**Finding the biaxial strain in its plane that gives Bi2S3 (single layer) a chosen effective hole mass**

This entry seeks the biaxial strain in its plane at which Bi2S3 (single layer) has an effective hole mass of 0.96 mₑ. A deviation of 0.02 mₑ is accepted. The runs use r2SCAN in VASP 6.6.1. The permitted settings are -2, -1, 0, +1 and +2 %. Runs at other settings are not possible.

At 0 % the result is 1.00 mₑ. The target is lower. With one run only, the way to go is unclear. The next run is at -2 %. It gives 0.50 mₑ. The results at -2 % and 0 % bracket the target. A run at -1 % lies between them. Its value is 0.96 mₑ. This lies within the tolerance, and the search ends.